Here I determine the strain along [010] under uniaxial stress at which Al3As2P (Cmc2_1) reaches a mean nearest-neighbour distance of 2.389 Å, within 0.001 Å, by calculation with rSCAN in GPAW 26.7.0. I can only carry out calculations at -1.5, 0, +1.5 and +3 % and at no other setting.

A first run at 0 % yields 2.400 Å.

With the value too high, I use the fact that stretching a crystal usually moves its atoms apart and pick −1.5 % next. This gives 2.389 Å. That is close enough to the target of 2.389 Å, and I stop.